This search covers 13 crystals of space group Cmc2_1. The target is a minimum direct gap of 3.16 eV, within 0.20 eV, calculated with r2SCAN in VASP for one candidate at a time. The table below lists the mean nearest-neighbour distance for each candidate, taken from earlier calculations.

\begin{tabular}{lr}
\hline
candidate & mean nearest-neighbour distance (Å) \\
\hline
CuSi2N3 & 1.7617 \\
Mg3Ti2O7 & 1.9392 \\
Zn2CdS3 & 2.3697 \\
K2S3 & 2.5141 \\
Zn2CdTe3 & 2.6779 \\
Cd3TeSe2 & 2.6875 \\
BaSrZnP2 & 2.7444 \\
Mg3Hf2O7 & 2.0145 \\
GeSnSe2 & 2.6426 \\
Zn2CdSe3 & 2.4870 \\
Na2SiO3 & 1.8415 \\
Mg2CdSe2S & 2.5038 \\
Zn2CdO3 & 2.0101 \\
\hline
\end{tabular}

Previous calculations on crystals of space group Cmc2_1 show a tendency for the minimum direct gap to be smaller when the mean nearest-neighbour distance is larger, and this informs the selection.

1. First, Zn2CdO3 is calculated, giving 0.66 eV.
2. The value lies below the target. The next candidate has a smaller mean nearest-neighbour distance: CuSi2N3, at 1.7617 Å, which gives 3.09 eV.

This lies within the tolerance of the target, and the crystal is the one looked for. The search ends after two runs.